The aim is to find the biaxial strain in the (0001) plane that gives Ta3Nb5N8 (P3m1) a volume per atom of 10.328 Å³, to within 0.050 Å³. We run calculations with r2SCAN in VASP 6.6.1 to find it. The runs are limited to -3, -1.5, 0, +1.5 and +3 %.

The first result, at +1.5 %, is 11.118 Å³. The result was too high, so the setting had to change. From physics, stretching a crystal usually gives it more volume. This points to -1.5 %, which gave 10.579 Å³. A straight line through the last two runs reaches the target at about -2.9 %. The nearest setting we can use is -3 %. It gives 10.320 Å³. This result is within the tolerance. The search took three runs in total.